Target: mean nearest-neighbour distance of CdTe (wurtzite) equal to 2.7207 Å ± 0.0005 Å, varying the thickness of a film with (10-10) faces. Method: LDA, run in VASP. Calculations are available only at the following settings: 3.9, 7.9, 11.8 and 15.7 Å.

At 15.7 Å the calculation yields 2.7499 Å. An extreme setting was used first and gave a value above the target. The search is thus confined to the settings on the opposite side, of which 7.9 Å is taken next. It yields 2.7218 Å.

The previous step did not go far enough, so the setting is moved on in the same direction, to 3.9 Å. This gives 2.7206 Å. The tolerance is met, and no further runs are needed. The search took three runs.